### Matching a target ionisation energy within films that contain sulfur

Using r2SCAN in VASP, we compute the ionisation energy of 9 films that contain sulfur one by one until a candidate reaches 5.98 eV within 0.06 eV.

The following table collects the mean nearest-neighbour distance of each candidate as obtained in earlier calculations.

\begin{tabular}{lrrr}
\hline
candidate & crystal structure & film & mean nearest-neighbour distance (Å) \\
\hline
Zn2CdSeS2(11-20) & P3m1 & 7.9 Å & 2.35 \\
Ga4CdSb4S(11-20) & R3m & 4.3 Å & 2.52 \\
Pb4Te2SeS(010) & C2/m & 11.0 Å & 2.95 \\
Cu2GeS3(010) & Cc & 5.6 Å & 2.22 \\
ZnCdSeS(010) & Pmc2\_1 & 7.0 Å & 2.40 \\
MgS2(11-20) & R-3m & 3.9 Å & 2.20 \\
RbYS2(11-20) & R-3m & 4.1 Å & 2.79 \\
PbS(001) & rock salt & 9.0 Å & 2.87 \\
MgCd2S3(100) & Pmn2\_1 & 8.2 Å & 2.44 \\
\hline
\end{tabular}

The choice of candidates follows a trend seen in earlier results for films that contain sulfur. In these, a larger mean nearest-neighbour distance usually comes with a lower ionisation energy.

The first candidate is Pb4Te2SeS(010), whose ionisation energy comes out at 4.62 eV. To bring the value up, we move to Zn2CdSeS2(11-20), which has a smaller mean nearest-neighbour distance (2.35 Å). Its result is 6.13 eV. A linear estimate from the last two results places the target near a mean nearest-neighbour distance of 2.41 Å. The nearest remaining candidate, ZnCdSeS(010) with 2.40 Å, yields 5.98 eV. The crystal thus meets the target of 5.98 eV, and no further candidate is needed.